# Finding the strain along [010] under uniaxial stress that gives Sr4RhSbO8 (C2/m) a wanted minimum direct gap

At which strain along [010] under uniaxial stress does the minimum direct gap of Sr4RhSbO8 (C2/m) reach 1.137 eV, within 0.008 eV? This is answered with r2SCAN+D3(BJ) calculations in the unnamed code. All structures used here come from an earlier relaxation with PBEsol. The calculations are limited to 0, +0.75, +1.5 and +2.25 %, and no other settings are possible.

We start at 0 % and obtain 1.183 eV.

Next run: +0.75 %, which gives 1.135 eV. It was chosen because the first run used a setting at one end of the range and gave too high a value, so all remaining candidates lie on one side.

This is within the tolerance, so the search stops here.